For Ta3As5 (Pmmm), find the pressure that gives a density of 11.03 g/cm³, to within 0.04 g/cm³. You compute each setting with PBE in VASP 6.6.1. Only the settings 0, 4, 8 and 12 GPa are available for runs.

A first calculation at 12 GPa gives 11.84 g/cm³. The current value is too high. From physics we know that pressure raises the density, so 4 GPa is the sensible next choice. It yields 11.31 g/cm³.

From a linear estimate, the target lies at about −0.2 GPa. You run the nearest setting, 0 GPa, which gives 11.02 g/cm³. With this result the search is complete.